This search determines which of 10 films with (11-20) faces that contain selenium reaches an ionisation energy of 5.06 eV within 0.05 eV. The ionisation energy is obtained with LDA in CP2K, for one candidate per run. Structures used in these calculations had been relaxed with PBEsol.

Earlier calculations give the following values of band gap for the candidates.

| candidate | crystal structure | film | band gap (eV) |
|---|---|---|---|
| Zn3Cd2Se2S3(11-20) | R3m | 6.0 Å | 2.03 |
| Zn3Hg2SeS4(11-20) | – | 8 Å, Se at the surface | 1.45 |
| GeSn2Te2Se(11-20) | P3m1 | 4.3 Å | 0.78 |
| Zn2Hg3Te4Se(11-20) | R3m | 4.4 Å | 1.83 |
| ZnCd3Se4(11-20) | P3m1 | 4.2 Å | 2.30 |
| Pb5TeSe4(11-20) | R-3m | 8.7 Å | 0.90 |
| Hg5Se2S3(11-20) | R3m | 4.2 Å | 1.35 |
| MgZnSe2(11-20) | R3m | 6.1 Å | 2.17 |
| Zn2SeS(11-20) | R3m | 3.9 Å | 2.67 |
| Pb5TeSeS3(11-20) | R3m | 8.6 Å | 1.05 |

The choice is guided by earlier results for films with (11-20) faces that contain selenium: in these, the ionisation energy is mostly higher where the band gap is larger.

The search begins with MgZnSe2(11-20), which gives 5.90 eV.

To lower the result, Pb5TeSeS3(11-20) is chosen, whose band gap is smaller (1.05 eV). Its value is 4.90 eV.

Assuming a linear relation between the last two points gives 1.23 eV. The remaining candidate closest to this in band gap is Hg5Se2S3(11-20) (1.35 eV). Its value is 5.51 eV.

Outcome: no match. Expected range of band gap, derived from the results so far and the search rule: 1.05 eV to 1.35 eV. Untried candidates within this range: none. Closest computed value: 4.90 eV, for Pb5TeSeS3(11-20). Runs performed: three runs.